**Finding the right band gap among crystals of space group P-4m2 that contain selenium**

To find which of 11 crystals of space group P-4m2 that contain selenium reached a band gap of 0.41 eV, within 0.09 eV, candidates were calculated singly with PBEsol in VASP. For each candidate, the mean atomic mass was known beforehand:

```
candidate,mean atomic mass (u)
KLiH2Se2,34.33
Cd4Se3S,89.83
CsKMgSe2,70.85
Ca4Te3Se,77.76
Sr2CdSe2F2,69.08
ZnSnSe2,85.51
HgCdSe2,117.74
Mg4Te3Se,69.87
Zn6SeS5,52.63
HfNbSe4,97.88
Be4Te3Se,62.23
```

Among crystals of space group P-4m2 that contain selenium, a higher mean atomic mass had mostly gone together with a smaller band gap in earlier results. The search made use of this.

The search began with Ca4Te3Se, which gave 2.29 eV.

That was too high, so the next candidate had a higher mean atomic mass: HgCdSe2, with 117.74 u. It gave 0.00 eV.

Since the value was below the target, HfNbSe4 was tried next, with a lower mean atomic mass of 97.88 u. The result was 0.00 eV.

With the result too low, the next pick was Cd4Se3S, whose mean atomic mass was lower at 89.83 u. It gave 0.57 eV.

That was where the search stopped. Both the earlier results and the guiding rule pointed to a mean atomic mass between 89.83 u and 97.88 u, but none of the remaining candidates sat in that window. Cd4Se3S had come closest, at 0.57 eV.